We want the effective hole mass of YTaO4 (P2/c) to come to 1.790 mₑ, give or take 0.009 mₑ, and we look for the biaxial strain in the (100) plane that does this. Each run is a PBEsol calculation in Quantum ESPRESSO 7.5. Keep in mind that runs are possible only at -3, -1.5, 0, +1.5 and +3 %.

At 0 %, the starting point, the result is 1.856 mₑ. Too high. With only one point we do not yet know which way to move, so we run at +1.5 % and get 1.884 mₑ. Drawing a straight line through the last two points, we expect the target at about -3.5 %. At -3 %, the nearest setting we can use, the result is 1.738 mₑ. From the last two runs, a straight line suggests -1.4 %. We take the nearest available setting, -1.5 %, and obtain 1.792 mₑ. This is close enough to 1.790 mₑ, so the search is complete after four runs.